Screening crystals that contain phosphorus for a chosen mean nearest-neighbour distance

Which of 14 crystals that contain phosphorus has a mean nearest-neighbour distance of 2.67 Å, within 0.03 Å? We calculate the mean nearest-neighbour distance one candidate at a time with rev-vdW-DF2 in VASP.

Known values of the mean atomic mass for the candidates:

```
candidate         mean atomic mass (u)
ScInPI (P-6m2)                    79.4
Al2Ga3P2N3 (R3m)                  36.7
Al2PCl (P3m1)                     30.1
GaB3P2N2 (R3m)                    24.0
VMoP2I2 (P-6m2)                   77.1
InB2PN2 (P3m1)                    32.6
AlB5P6 (Pm)                       22.2
AlB5P6 (Amm2)                     22.2
InBSbP (R3m)                      69.6
AlBP2 (P-6m2)                     24.9
GaBP2 (P-6m2)                     35.6
BP (P6_3/mmc)                     20.9
B4PN3 (Imm2)                      14.5
FeCoPI (Pmm2)                     68.2
```

Earlier results for crystals that contain phosphorus show that a higher mean atomic mass mostly goes with a larger mean nearest-neighbour distance. This guides the choice.

1. For VMoP2I2, the first candidate, the mean nearest-neighbour distance is 2.55 Å.
2. The value is below the target. We move to a higher mean atomic mass and try ScInPI (79.4 u), which gives 2.68 Å.

That matches 2.67 Å. The search ends after two runs.